# Biaxial strain in the (0001) plane needed for a given volume per atom in ZrHf4N5 (R-3m)

Runs with PET-MAD-S 1.6 in UPET 0.3.1 are used to find the biaxial strain in the (0001) plane at which ZrHf4N5 (R-3m) reaches a volume per atom of 11.55 Å³. A deviation of up to 0.01 Å³ is accepted. The runs are limited to -1.5, -1, -0.5 and 0 %.

At 0 %, the first run yields 11.74 Å³. The value so far is too high. We know that stretching a crystal usually gives it more volume. This points to −0.5 % as the next setting. It gives 11.68 Å³. The last two runs, joined by a straight line, hit the target near −1.58 %. The closest available setting is −1.5 %, which gives 11.55 Å³. This is close enough to the target of 11.55 Å³. The search is complete.

The runs appear below in the order in which they were carried out.

```
strain (%)  volume per atom (Å³)
0                          11.74
−0.5                       11.68
−1.5                       11.55
```